Target: a minimum direct gap of 1.27 eV, within 0.06 eV, among 8 crystals of space group Cm. Calculations run one candidate at a time, with PBE in SIESTA.

Known formation energy of the candidates, taken from earlier calculations:

```
candidate,formation energy (eV/atom)
Ca2ZnCdO4,-2.1035
Sc2Ga3InN6,-0.7469
Ge6SnTe6Se,-0.1591
Si3Ge3SnC,0.1930
ScGa3O6,-2.2030
Mg5CdO6,-2.4631
LuScIn2N4,-0.9190
AlGa4InN6,-0.6410
```

In crystals of space group Cm, formation energy is a useful guide, since earlier results mostly pair a higher formation energy with a smaller minimum direct gap.

A first calculation for Mg5CdO6 gives 2.10 eV. The value lies above the target. A higher formation energy is called for, and Sc2Ga3InN6, at -0.7469 eV/atom, gives 1.27 eV. Found after two runs: this crystal is within the tolerance of the target value.